Choosing the strain along [100] under uniaxial stress that gives Al2Ru (Fddd) a wanted density

This search concerns Al2Ru (Fddd) and its density. The target is 6.243 g/cm³, with a tolerance of 0.008 g/cm³. The setting to vary is the strain along [100] under uniaxial stress, and the runs use PET-MAD-S 1.6 in UPET. The available settings are limited to -2, -1, 0, +1 and +2 %.

At -2 %, the first run gives 6.305 g/cm³. The last value was too high. It is known that stretching a crystal usually lowers its density. We therefore try 0 %. With this setting the result is 6.220 g/cm³.

A linear estimate from the last two runs puts the target near -0.5 %. The closest setting that can be used is -1 %. The run there gives 6.261 g/cm³. No available setting meets the target. The results for -1 % and 0 % lie on either side of 6.243 g/cm³. Both miss the tolerance. The closest is -1 %, which gives 6.261 g/cm³. Straight-line interpolation puts the target at about -0.6 %.